Using MACE-MPA-0 in MACE, we calculate the formation energy of 10 crystals of space group P4/mmm one by one until one comes within 0.100 eV/atom of -1.528 eV/atom.

Here is the mean nearest-neighbour distance of each candidate, taken from earlier calculations.

| candidate | mean nearest-neighbour distance (Å) |
|---|---|
| TiTaSiC | 2.3317 |
| Ti2CN | 2.1411 |
| Mn3Al5Ag2 | 2.6642 |
| Ba2ZrSnSe6 | 2.8540 |
| Y3Zn2Cu | 3.0560 |
| Na6IClO2 | 2.5257 |
| La2YScO6 | 2.2343 |
| Ba2SrSn3O9 | 2.2437 |
| Fe5Co2Pt3 | 2.5646 |
| Ca3Ti2SnO9 | 2.1061 |

In earlier results for crystals of space group P4/mmm, the crystals with a higher formation energy were mostly the ones with a larger mean nearest-neighbour distance, so we use the mean nearest-neighbour distance to guide the search.

The first candidate is Ba2SrSn3O9, and its formation energy comes out as -2.333 eV/atom. To bring the value up, we choose a crystal with a larger mean nearest-neighbour distance, namely Na6IClO2 (2.5257 Å). The result is -1.461 eV/atom. This crystal meets the target of -1.528 eV/atom within the tolerance, and the search ends.